Setting the mean nearest-neighbour distance of AlGa2P3 (I-4m2) through the choice of pressure

Using VASP 6.6.1 with PBE, we change the pressure for AlGa2P3 (I-4m2) until its mean nearest-neighbour distance lies within 0.003 Å of 2.344 Å. Only 0, 2, 4 and 8 GPa are available as settings for the runs.

The first run, at 2 GPa, gives 2.363 Å.

The value so far is too high. Since pressure usually brings the atoms closer together, the next setting is 4 GPa, which gives 2.346 Å.

The result is close enough to 2.344 Å, and the search ends here.